The aim is the uniaxial strain along z at which GaP (zinc blende) has a minimum direct gap of 1.91 eV (tolerance 0.01 eV). Runs were done with PBEsol in the unnamed plane-wave code. Only -3, -2.5, -1.5, -0.5, 0, +0.5, +1, +1.5, +2, +2.5 and +3 % can be run, and nothing in between.

At 0 % the result is 1.80 eV.

Too low. With a single point the direction is unknown, so a second run at +2.5 %: 1.54 eV.

The last two runs, joined by a straight line, reach the target at roughly -1.06 %. At -1.5 %, the nearest possible setting, the result is 1.86 eV.

A straight line through the last two runs hits the target at about -2.12 %. The nearest available setting is -2.5 %, which gives 1.91 eV.

That is close enough to 1.91 eV to be within the tolerance, so no further runs are needed.

For reference, here are the runs in the sequence they were done.

```
strain (%)  minimum direct gap (eV)
0                              1.80
2.5                            1.54
-1.5                           1.86
-2.5                           1.91
```